At which share of O replaced by S does the volume per atom of SrO (rock salt) come to 18.93 Å³, within 0.50 Å³? Calculations with PET-OMAD-S+D3(BJ) in UPET answer this. At present, the runs are limited to 0, 25, 50, 75 and 100 %.

The search opens with a run at 0 %, which gives 16.33 Å³. Starting from an end of the range produced a value that was too low, so all remaining candidates lie on one side. Next in line is 50 %, with a result of 21.59 Å³. The last two runs, joined by a straight line, point to about 25 %. The nearest setting available is 25 %, and it gives 19.13 Å³. This is within the tolerance, so the search ends here.